Searching crystals of three elements for a target elastic constant C44

Here the aim was an elastic constant C44 of 15.5 GPa, within 2.0 GPa, among 14 crystals of three elements. Each candidate was calculated in turn at the SevenNet-l3i5 level in SevenNet. As a starting point, the following table gives the mean nearest-neighbour distance of each candidate from earlier calculations.

```
candidate	structure	mean nearest-neighbour distance (Å)
LiScF4	R-3m	2.125
MgRuO3	R-3	2.023
ZnSiN2	P3m1	1.791
FeNi6Pt	P4/mmm	2.487
NiIrGe	P6_3/mmc	2.451
AgAuSn2	P3m1	2.861
Al3InO6	R-3	1.905
ScTaFe2	Heusler	2.665
Sc6AsN5	P31m	2.139
Zr3Ta2C5	P-6m2	2.325
ZnCd2F6	P-3m1	2.250
MgZn3Se4	P3m1	2.498
K2Na3F5	R-3m	2.457
CrCoTe2	P-3m1	2.696
```

In earlier results for crystals of three elements, those with a larger mean nearest-neighbour distance were mostly found to have a lower elastic constant C44, and the candidates were selected accordingly.

The first candidate, ScTaFe2, gives an elastic constant C44 of 43.3 GPa.

Being too high, the value calls for a larger mean nearest-neighbour distance. For AgAuSn2, with 2.861 Å, the result is 17.2 GPa.

The search among crystals stopped here, with the sought crystal identified after two runs.